## Density of LiHf2BiO6 (I-42m) as a function of pressure

We look for the pressure at which LiHf2BiO6 (I-42m) has a density of 9.102 g/cm³, within 0.080 g/cm³. The runs use CHGNet 0.3.0 in the chgnet package. The calculations are restricted to the settings 0, 4, 8 and 16 GPa.

At 16 GPa, the first run yields 9.250 g/cm³. With the value too high, the next setting is chosen on the side indicated by physics: pressure raises the density. This gives 8 GPa, with the result 8.854 g/cm³. Result: no setting is within the tolerance. The target 9.102 g/cm³ is bracketed by the neighbours 8 GPa and 16 GPa, but both miss it. Closest: 16 GPa, with 9.250 g/cm³. Linear estimate for the target: about 13.0 GPa.